**Screening crystals of space group R3m that contain phosphorus for a target density**

Calculations with r2SCAN in VASP are run on one candidate at a time to find which of 11 crystals of space group R3m that contain phosphorus has a density of 3.02 g/cm³, within 0.07 g/cm³. Known values of mean atomic mass for all candidates are as follows.

```json
[
  {"candidate": "In7As3P4", "mean atomic mass (u)": 82.31},
  {"candidate": "Ga7As3P4", "mean atomic mass (u)": 59.77},
  {"candidate": "Al7As3P4", "mean atomic mass (u)": 38.40},
  {"candidate": "MgSnP2", "mean atomic mass (u)": 51.24},
  {"candidate": "In2BiP", "mean atomic mass (u)": 117.40},
  {"candidate": "Al5Sb2As2P", "mean atomic mass (u)": 55.92},
  {"candidate": "AlGa6P4N3", "mean atomic mass (u)": 43.66},
  {"candidate": "Cs4CdAsP", "mean atomic mass (u)": 107.14},
  {"candidate": "AlInP2", "mean atomic mass (u)": 50.94},
  {"candidate": "GaSbAsP", "mean atomic mass (u)": 74.34},
  {"candidate": "Al2Ga5Sb4P3", "mean atomic mass (u)": 70.18}
]
```

The choice is guided by earlier results for crystals of space group R3m that contain phosphorus: where the mean atomic mass is higher, the density is mostly higher too. Candidate one is Al2Ga5Sb4P3: 4.64 g/cm³. As the value is above the target, AlGa6P4N3 is chosen next for its lower mean atomic mass of 43.66 u. It yields 4.46 g/cm³. Too high, so the search moves to a lower mean atomic mass and takes Al7As3P4, with 38.40 u. The result is 2.97 g/cm³. That matches the target of 3.02 g/cm³ within the tolerance, so this is the crystal looked for, found after three runs.